A survey of crystals of space group P-43m in search of a wanted shear modulus

Suppose we need a crystal with a shear modulus of 50 GPa, within 1 GPa, from a set of 9 crystals of space group P-43m. Calculations with r2SCAN in GPAW 26.7.0 are done for one candidate after another. Earlier calculations provide the mean nearest-neighbour distance of each candidate, and we list these values here.

```json
[
  {"candidate": "In4SbAs3", "mean nearest-neighbour distance (Å)": 2.6765},
  {"candidate": "Al4As3P", "mean nearest-neighbour distance (Å)": 2.4187},
  {"candidate": "Al4AsP3", "mean nearest-neighbour distance (Å)": 2.3885},
  {"candidate": "Si3C5", "mean nearest-neighbour distance (Å)": 1.7439},
  {"candidate": "Ga3InAs4", "mean nearest-neighbour distance (Å)": 2.4911},
  {"candidate": "Al4SbAs3", "mean nearest-neighbour distance (Å)": 2.5004},
  {"candidate": "Ge7C", "mean nearest-neighbour distance (Å)": 2.2336},
  {"candidate": "Ga4SbAs3", "mean nearest-neighbour distance (Å)": 2.4960},
  {"candidate": "Al4SbP3", "mean nearest-neighbour distance (Å)": 2.4286}
]
```

Earlier results for crystals of space group P-43m show that those with a larger mean nearest-neighbour distance mostly have a lower shear modulus. This guides the choice of the next candidate.

For Ge7C, the first candidate, the result is 60 GPa.

This is too high, so we turn to a crystal with a larger mean nearest-neighbour distance: Al4AsP3, with 2.3885 Å. It gives 50 GPa.

This is the crystal that was sought, so the search ends here.